The goal is a mean nearest-neighbour distance of 2.0518 Å, within 0.0020 Å, for Zr11VO24 (Pmm2). The setting to adjust is the biaxial strain in the (001) plane, and each run uses PBE in the unnamed plane-wave code. The settings that can be run are 0, +1, +2 and +3 %, and nothing in between.

At 0 %, the first run gives 2.0321 Å.
So far the result is too low, and it is known that stretching a crystal usually moves its atoms apart. The search therefore continues with +1 % and obtains 2.0425 Å.
From a linear estimate based on the last two runs, the target lies near +1.9 %. The closest setting we can use is +2 %, giving 2.0532 Å.
Since this is within the tolerance, no further runs are needed. In total the search took three runs.